The biaxial strain in the (001) plane needed for a given density of SiSn (Pmma)

For SiSn (Pmma), the question is which biaxial strain in the (001) plane gives a density of 4.42 g/cm³, with a tolerance of 0.01 g/cm³. The runs use r2SCAN in VASP. Calculations are available only at 0, +1.2, +2.4 and +3.6 %.

The calculation at 0 %, the first in the series, gives 4.52 g/cm³. The value found up to this point is too high. Stretching a crystal usually lowers its density, so the search moves to +2.4 %, where the result is 4.40 g/cm³.

Since the target falls between the values at 0 % and +2.4 %, a run is made at +1.2 %, which lies in between. It gives 4.46 g/cm³. Neither +1.2 % nor +2.4 % gives a result within the tolerance, even though they are neighbours and the target of 4.42 g/cm³ lies between their results. The closer one is +2.4 %, at 4.40 g/cm³. A straight-line estimate puts the target at about +2.0 %.

The runs are listed here in the order in which they were made.

| strain (%) | density (g/cm³) |
|---|---|
| 0 | 4.52 |
| 2.4 | 4.40 |
| 1.2 | 4.46 |